### Dependence of the lattice parameter a of Zn2CdHgS4 (P3m1) on share of Zn replaced by Be

Calculations with r2SCAN, performed in VASP, were used to establish at which share of Zn replaced by Be the lattice parameter a of Zn2CdHgS4 (P3m1) came to 3.94 Å within a tolerance of 0.02 Å. The calculations were restricted to 0, 33.3, 50, 83.3 and 100 %, and no other settings were available.

The search began at 50 %, where the result was 3.86 Å. The result fell short of the target. With only one run, the direction of change was not yet known, so a further run was made at 0 %, which gave 3.97 Å. With the target enclosed by the runs at 0 % and 50 %, the next calculation was carried out at 33.3 % and yielded 3.89 Å. No available setting met the tolerance. The target, 3.94 Å, fell between the results at 0 % and 33.3 %, and of these 0 % came nearest, giving 3.97 Å. Linear interpolation between them suggested a setting of about 12 %.